Which of the crystals that contain niobium reaches a target volume per atom

Calculations with LDA, run in SIESTA, are made one candidate at a time to find which of 11 crystals that contain niobium reaches a volume per atom of 10.49 Å³, within 0.40 Å³. The known values of the mean atomic mass for all candidates are as follows.

```
candidate     structure  mean atomic mass (u)
Rb3TaNb2O9           Cm                 51.14
ZrNb2WSe8          Imm2                 91.05
TiNbSi2            Cmmm                 49.24
TaNbSi             Fmmm                100.65
NbW2MoSe8          Imm2                 99.03
TiNbSiC             R3m                 45.22
Ti2NbMoC4          Cmm2                 41.58
Hf2NbW2N5            Cm                 88.76
NbVSe4            P-6m2                 76.62
TaNbSiC             R3m                 78.49
Nb2Mo2TeSe6S       P3m1                 84.27
```

Earlier results for crystals that contain niobium show that those with a higher mean atomic mass mostly have a larger volume per atom. This guides the choice of candidates. We start with TiNbSiC, which gives 13.13 Å³. The result lies above the target. The next candidate therefore has a lower mean atomic mass: Ti2NbMoC4, at 41.58 u, which gives 10.51 Å³. This crystal is the one that was looked for, and the search ends here.